Calculations with PBEsol in the unnamed code serve to find the strain along [0001] under uniaxial stress at which the volume per atom of AlGaIn2Sn8P4 (P-6m2) equals 23.43 Å³ within 0.01 Å³. Runs could be performed at -1.5, -0.75, 0, +0.75 and +1.5 % and at no other settings.

The search starts at 0 %, which gives 23.39 Å³. It is known that stretching a crystal usually gives it more volume. As the current value is too low, the next run uses +1.5 % and gives 23.46 Å³. A linear estimate from the last two runs puts the target near +0.86 %. The closest setting available is +0.75 %, which gives 23.42 Å³. This is close enough to the target, and three runs suffice.

The runs described above are listed below in the order in which they were made.

```
strain (%),volume per atom (Å³)
0,23.39
1.5,23.46
0.75,23.42
```